## Finding the pressure at which CdHgS2 (P3m1) reaches a target lattice parameter c

The task is to find the pressure at which CdHgS2 (P3m1) has a lattice parameter c of 6.56 Å, to within 0.01 Å. Each run uses PET-OMAD-S in UPET. Runs can only be done at 0, 2, 4 and 6 GPa. Nothing in between is available.

The first run, at 0 GPa, gives 6.74 Å. We know that pressure usually shortens the lattice parameters. With the value so far too high, the next setting to try is 4 GPa. It gives 6.61 Å.

The linear estimate from the last two runs puts the target near 5.5 GPa. We run at 6 GPa, the closest setting, and obtain 6.56 Å. This meets the tolerance, which ends the search after three runs.